Goal: a work function of 3.7 eV, within 0.1 eV, among 12 films with (010) faces that contain silicon. Method PBE, program SIESTA 5.4.2, one crystal per run. Known values of mean nearest-neighbour distance from previous calculations, per candidate:

| candidate | crystal structure | film | mean nearest-neighbour distance (Å) |
|---|---|---|---|
| NiIrSi2(010) | Pmc2_1 | 12.0 Å | 2.34 |
| Ni2SiGe(010) | P2_1/m | 5.1 Å | 2.29 |
| Ti2Al3Si(010) | – | 12 Å, Si at the surface | 2.74 |
| HfTiSi2(010) | – | 8 Å, Hf at the surface | 2.63 |
| PtSi(010) | Pnma | 3.6 Å | 2.47 |
| TiPtSi2(010) | – | 13 Å, Pt at the surface | 2.50 |
| Si2GeSnC2(010) | Cm | 5.2 Å | 2.01 |
| NiPtSiGe(010) | P2_1/m | 5.4 Å | 2.34 |
| ZrTiSi2(010) | – | 8 Å, Zr at the surface | 2.64 |
| Ni2Pd2Si3Ge(010) | – | 11 Å, Ge at the surface | 2.38 |
| TiTaSi2(010) | – | 8 Å, Ta at the surface | 2.62 |
| Ni2PtIrSi4(010) | – | 12 Å, Ir at the surface | 2.33 |

Earlier results for films with (010) faces that contain silicon show that a larger mean nearest-neighbour distance mostly goes with a smaller work function. This guides the choice of candidates here. First candidate: Ni2PtIrSi4(010). Work function: 4.4 eV. Above target, so larger mean nearest-neighbour distance next: TiPtSi2(010), mean nearest-neighbour distance 2.50 Å, gives 4.5 eV. Away from the target with TiPtSi2(010), contrary to what mean nearest-neighbour distance suggested. Continuing the search. Since the result exceeds the target, the next candidate has a larger mean nearest-neighbour distance. I took Ti2Al3Si(010) (2.74 Å) and obtained 3.7 eV. That meets the target of 3.7 eV, so this crystal is the one looked for. Stopped after three runs.